# Candidates among crystals that contain nickel for a chosen Young's modulus

Which of 14 crystals that contain nickel has a Young's modulus of 193.38 GPa, to within 4.00 GPa? Each candidate is calculated in turn with EAM in LAMMPS 22 Jul 2025. Earlier calculations give the following volume per atom for the candidates:

\begin{tabular}{lr}
\hline
candidate & volume per atom (Å³) \\
\hline
Co2NiCu (R3m) & 11.24 \\
NiAg2 (Immm) & 15.43 \\
FeNiPdPt (P4/mmm) & 13.04 \\
CoNiPt2 (Pmmm) & 12.75 \\
CoNi6Pt (P4/mmm) & 11.17 \\
Co2Ni2Pt (R3m) & 11.79 \\
FeNi6Pt (Fm-3m) & 11.07 \\
Fe2Ni5Pd (Pmmm) & 11.66 \\
NiAg3 (P4/mmm) & 15.88 \\
Fe2CoNi2Pd3 (Amm2) & 12.82 \\
CoNi2Pd (I4/mmm) & 12.10 \\
FeNi9Pt2 (Cmmm) & 11.23 \\
Fe2Co2NiPd3 (P2/m) & 12.79 \\
CoNiPt (P3m1) & 12.21 \\
\hline
\end{tabular}

The choice is guided by earlier results for crystals that contain nickel: in these, the Young's modulus is mostly lower where the volume per atom is larger.

CoNi2Pd is tried first and gives 153.17 GPa.

The value is below the target. The next candidate has a smaller volume per atom: FeNi6Pt, at 11.07 Å³, which gives 195.10 GPa.

This is the crystal that matches 193.38 GPa, so the search finishes here.